**Selection among elemental crystals by Debye temperature**

Among 12 elemental crystals we look for a crystal whose Debye temperature is 252.1 K to within 10.0 K. Each candidate is calculated separately with LAK, using VASP.

Earlier calculations have already determined the mean nearest-neighbour distance of each candidate. These values are listed here.

| candidate | structure | mean nearest-neighbour distance (Å) |
|---|---|---|
| Ta | bcc | 2.91 |
| Cr | bcc | 2.48 |
| Co | fcc | 2.54 |
| Rh | fcc | 2.74 |
| Ru | fcc | 2.71 |
| Au | fcc | 3.01 |
| Ni | fcc | 2.51 |
| Ge | diamond | 2.51 |
| Sn | diamond | 2.91 |
| W | bcc | 2.76 |
| Ti | fcc | 2.95 |
| Mo | bcc | 2.77 |

For elemental crystals, earlier results suggest that a larger mean nearest-neighbour distance usually comes with a lower Debye temperature, so the choice follows that trend. For Ru, chosen first, the result is 509.3 K. Since the value exceeds the target, we turn to a crystal with a larger mean nearest-neighbour distance, Au (3.01 Å). Its result is 106.0 K. Since the value falls short of the target, we turn to a crystal with a smaller mean nearest-neighbour distance, Mo (2.77 Å). Its result is 451.1 K. A candidate with a larger mean nearest-neighbour distance should bring the value down. The next one is Ta, whose mean nearest-neighbour distance is 2.91 Å, and it gives 250.4 K. Since this value is within the tolerance of the target, the crystal is the one sought, found after four runs.